This entry records a search among 12 crystals that contain tellurium for one with a bulk modulus of 43.5 GPa, to within 1.0 GPa. Candidates are calculated one after another using Stillinger-Weber in LAMMPS 22 Jul 2025. The candidates and their volume per atom, as obtained in earlier calculations, are as follows.

\begin{tabular}{lr}
\hline
candidate & volume per atom (Å³) \\
\hline
Cd4Hg2Te5Se (P3m1) & 32.812 \\
CdHg6Te4Se3 (R3m) & 31.277 \\
ZnCdTe2 (P-4m2) & 31.054 \\
Zn2CdHg3Te6 (P1) & 31.871 \\
Zn5CdTe3Se3 (P31m) & 26.376 \\
Cd2TeSe (P-4m2) & 30.734 \\
Hg5TeSe3S (Imm2) & 28.520 \\
Zn6TeS5 (P31m) & 21.346 \\
ZnHg2Te3 (Imm2) & 31.814 \\
Cd2HgTe3 (P3m1) & 33.887 \\
Zn10TeSe8S (Cm) & 23.097 \\
Zn4CdTeSe4 (R3m) & 24.766 \\
\hline
\end{tabular}

The choice is guided by a trend seen in earlier results for crystals that contain tellurium: where the volume per atom is larger, the bulk modulus is mostly lower.

First, Zn4CdTeSe4 was calculated, giving 68.2 GPa. The value lies above the target. The next calculation was for Cd4Hg2Te5Se, which has a larger volume per atom (32.812 Å³), and the result was 44.1 GPa. This identifies the crystal in question, and no further candidates were examined.